**Searching among crystals that contain scandium for a target elastic constant C11**

The task is to find, among 9 crystals that contain scandium, a crystal whose elastic constant C11 is 90 GPa to within 8 GPa. Candidates are computed one by one with PET-OMAD-S in UPET. From earlier calculations, the candidates have these values of formation energy:

```
candidate	structure	formation energy (eV/atom)
ScNbCS	R3m	-1.1730
Sc6InB2Sb	P4/mmm	-0.5794
Sc4AlN5	R-3m	-1.9176
ScInN2	I4_1/amd	-0.9127
ScAl3	Cu3Au type	-0.4688
ScPt3	Cu3Au type	-1.0544
CaSc2Si2	P4mm	-0.2649
ScAlSb2	R3m	-0.2138
LaScSn	I4/mmm	-0.6534
```

Earlier results for crystals that contain scandium show that those with a higher formation energy mostly have a lower elastic constant C11. This guides the choice of the next candidate. Our first choice is ScAl3. Its elastic constant C11 is 159 GPa. That is too high, so next we take a crystal with a higher formation energy: ScAlSb2, whose formation energy is -0.2138 eV/atom. It gives 62 GPa. A linear estimate based on the last two results suggests a formation energy of about -0.2874 eV/atom. We therefore calculate CaSc2Si2, whose formation energy of -0.2649 eV/atom is the nearest remaining, and find 85 GPa. This result is within the tolerance of the target value, so the search stops, having needed three runs.